**Finding a target maximum zone-centre phonon frequency without LO shift among crystals of space group Immm**

Our goal is a maximum zone-centre phonon frequency without LO shift of 498.00 cm⁻¹, within 10.00 cm⁻¹, and the candidates are 9 crystals of space group Immm. Each is calculated separately with PET-MAD-S 1.6 using UPET 0.3.1.

From earlier calculations, we know the volume per atom of each candidate. The values are collected in the table below.

| candidate | volume per atom (Å³) |
|---|---|
| Nb4MoN5 | 10.716 |
| AgRu3 | 14.870 |
| BaCa2F6 | 15.490 |
| HfTi4N5 | 10.017 |
| NbMo3 | 16.262 |
| Ag2PdO2 | 13.695 |
| HfTi2N3 | 10.317 |
| Li3Ag2F5 | 10.568 |
| Al2BN3 | 7.394 |

Since earlier results for crystals of space group Immm show that a larger volume per atom mostly goes with a lower maximum zone-centre phonon frequency without LO shift, the volume per atom of each candidate serves as a guide in choosing which one to try.

The first candidate is HfTi2N3, and its maximum zone-centre phonon frequency without LO shift comes out as 561.39 cm⁻¹. Being above the target, the result points toward a larger volume per atom, so we calculate Nb4MoN5 (10.716 Å³) and find 560.77 cm⁻¹. Because the last value is too high, the next candidate should have a larger volume per atom. Ag2PdO2, at 13.695 Å³, is chosen and yields 501.43 cm⁻¹. Because this result meets the target of 498.00 cm⁻¹ within the tolerance, this crystal is the one the search was after.